### Finding a crystal with a chosen surface energy among films with (11-20) faces

Which of 12 films with (11-20) faces has a surface energy of 0.379 J/m², within 0.090 J/m²? We calculate the surface energy for one candidate at a time. Each run uses r2SCAN in the unnamed code.

For each candidate, the mean nearest-neighbour distance is already known from previous calculations. The table collects them.

| candidate | crystal structure | film | mean nearest-neighbour distance (Å) |
|---|---|---|---|
| ZnMoN2(11-20) | P6_3/mmc | 7.2 Å | 1.921 |
| CdHgTeS(11-20) | R3m | 8.7 Å | 2.560 |
| TiW2CN2(11-20) | P-6m2 | 7.2 Å | 2.079 |
| Zn2SeS(11-20) | P3m1 | 7.8 Å | 2.320 |
| Zr2AlC(11-20) | P6_3/mmc | 8.2 Å | 2.322 |
| ScInN2(11-20) | R-3m | 11.5 Å | 2.190 |
| BaSrO2(11-20) | R-3m | 3.8 Å | 2.336 |
| Al4GaAsP4(11-20) | R3m | 3.9 Å | 2.296 |
| KBiS2(11-20) | R-3m | 12.3 Å | 2.742 |
| Li2TaNbO6(11-20) | R-3 | 7.7 Å | 1.918 |
| ThLuAl6(11-20) | P-6m2 | 6.3 Å | 2.803 |
| ZrZnN2(11-20) | P3m1 | 8.2 Å | 1.967 |

The choice is guided by earlier results for films with (11-20) faces. In those, the mean nearest-neighbour distance and the surface energy mostly move in opposite directions. A larger mean nearest-neighbour distance therefore points to a lower surface energy.

First comes Li2TaNbO6(11-20). The calculated surface energy is 1.302 J/m². We are above the target. Next is ScInN2(11-20), with a larger mean nearest-neighbour distance of 2.190 Å. Its result is 2.304 J/m². The value for ScInN2(11-20) is further from the target than before. The mean nearest-neighbour distance alone does not decide the outcome. We keep searching. We are above the target. Next is KBiS2(11-20), with a larger mean nearest-neighbour distance of 2.742 Å. Its result is 0.349 J/m². This is the crystal we were looking for. The search stops here.